Candidates from crystals that contain selenium with a required volume per atom

Which of 14 crystals that contain selenium has a volume per atom of 29.86 Å³, within 0.30 Å³? To find out, we calculate the volume per atom of one candidate after another with LDA in SIESTA 5.4.2. For all candidates, the mean atomic mass is known in advance. The values are as follows.

```
candidate           mean atomic mass (u)
Pb4Te2SeS (R3m)                   149.38
GaInTeSe (P-6m2)                   97.78
GeSn2Se6 (P-31m)                   87.10
In2AgBiSe2 (I-4m2)                117.41
AlSe (R3m)                         52.98
Al2SeS (P-6m2)                     41.25
ZrSnTe2Se2 (P2/m)                 103.85
Cu2AgPSe4 (I-42m)                  72.73
TaMo3Te7Se (P3m1)                 120.08
YSe (zinc blende)                  83.94
Zn6TeSe5 (R3)                      76.23
TaSnSe4 (P-6m2)                   102.59
Sn4Te7Se (P3m1)                   120.58
Nb2Bi2TeSe7 (Pm)                  107.01
```

Earlier results for crystals that contain selenium show that those with a higher mean atomic mass mostly have a larger volume per atom. This guides the choice of the next candidate.

1. A first calculation, for TaSnSe4, yields 22.34 Å³.
2. To bring the value up, we go to a higher mean atomic mass. The candidate Sn4Te7Se, at 120.58 u, gives 29.71 Å³.

This is the crystal that was looked for, so the search ends here.